This section determines the share of B replaced by Al for which BN (zinc blende) has a volume per atom of 9.45 Å³, with a tolerance of 0.20 Å³. The calculations were done with ABINIT at the revPBE level. Settings other than 0, 25, 50, 75 and 100 % cannot be run.

The first run, at 50 %, gives 8.22 Å³. The result falls short of the target. A second run at 25 %, needed to establish the direction, yields 7.09 Å³. A linear estimate from the last two points puts the target near 77 %. The run at 75 %, the closest available setting, gives 9.42 Å³. This meets the target of 9.45 Å³ within the tolerance, and the search stops here.